At which biaxial strain in the (010) plane does the band gap of SeBr (Aea2) reach 0.76 eV, within 0.01 eV? We answer this with calculations using rev-vdW-DF2 in Quantum ESPRESSO 7.5. The calculations can be done only at -0.8, 0, +0.8 and +1.6 %.

The first run is at 0 %. It gives 0.79 eV. The result is above the target. We do not yet know the direction. A second run at -0.8 % gives 0.76 eV. The value lies within the tolerance. We stop after two runs.